Finding the pressure that gives NaN3 (R-3m) a chosen effective electron mass

At what pressure does the effective electron mass of NaN3 (R-3m) reach 1.344 mₑ, within 0.007 mₑ? Calculations with r2SCAN in VASP answer this. The available settings are 0, 2.5, 5, 7.5 and 10 GPa. No others can be computed.

At 0 GPa, the result is 1.488 mₑ. The result is too high, and the first run sat at the edge of the range. So only one direction is left. Running 2.5 GPa gives 1.409 mₑ.

Assuming a straight line through the last two runs, the target falls at about 4.6 GPa. The nearest setting, 5 GPa, gives 1.342 mₑ. This meets the target, 1.344 mₑ, within the tolerance. The search took three runs.

All runs described above appear below, in order.

```json
[
  {"pressure (GPa)": 0, "electron mass (mₑ)": 1.488},
  {"pressure (GPa)": 2.5, "electron mass (mₑ)": 1.409},
  {"pressure (GPa)": 5, "electron mass (mₑ)": 1.342}
]
```